## Matching a target mean nearest-neighbour distance within a set of crystals of space group I-42d

Which of 10 crystals of space group I-42d has a mean nearest-neighbour distance of 2.697 Å, within 0.020 Å? We calculate the mean nearest-neighbour distance with PBE in GPAW, one candidate at a time. Each candidate comes with a known mean atomic mass, shown in this table.

| candidate | mean atomic mass (u) |
|---|---|
| HfSe2 | 112 |
| LiGaSe2 | 59 |
| InCuTe2 | 108 |
| AgBS2 | 46 |
| AgInTe2 | 119 |
| SnSe2 | 92 |
| SiGeN2 | 32 |
| GeS2 | 46 |
| LiGaTe2 | 83 |
| ZnCdTe2 | 108 |

To choose the next candidate, we use a trend seen in earlier results for crystals of space group I-42d: those with a higher mean atomic mass mostly have a larger mean nearest-neighbour distance.

We start with ZnCdTe2. Its mean nearest-neighbour distance is 2.721 Å. The result is above the target. We therefore pick a crystal with a lower mean atomic mass, LiGaTe2 (83 u), and get 2.689 Å. That is close enough to the target of 2.697 Å, so the search ends with this crystal after two runs.